## Setting the minimum direct gap of Ge5SnN8 (R-3m) by varying the pressure

For Ge5SnN8 (R-3m), the minimum direct gap depends on the pressure. The aim is a minimum direct gap of 2.90 eV, within 0.02 eV. We calculate it with HSE06@PBE in GPAW. The structures used here come from an earlier relaxation with LDA. The choice of setting is limited. A run can be made at 0, 2, 4 and 8 GPa only.

The search starts at 0 GPa, which gives 2.78 eV. The value from the first run is too low. That run used the outermost setting, so nothing lies further in that direction. We therefore turn to 2 GPa, and obtain 2.87 eV.

The step was in the right direction but too small. The next setting is 8 GPa. There the value is 3.12 eV. Since the target falls between the values at 2 GPa and 8 GPa, the next setting is 4 GPa. It yields 2.95 eV. The target of 2.90 eV falls between the results of 2 GPa and 4 GPa, which are adjacent settings. Both miss the tolerance. We therefore report 2 GPa as the closest, with 2.87 eV. A linear estimate gives about 2.7 GPa for the target.

For reference, the runs are listed below in the order in which they were made.

| pressure (GPa) | minimum direct gap (eV) |
|---|---|
| 0 | 2.78 |
| 2 | 2.87 |
| 8 | 3.12 |
| 4 | 2.95 |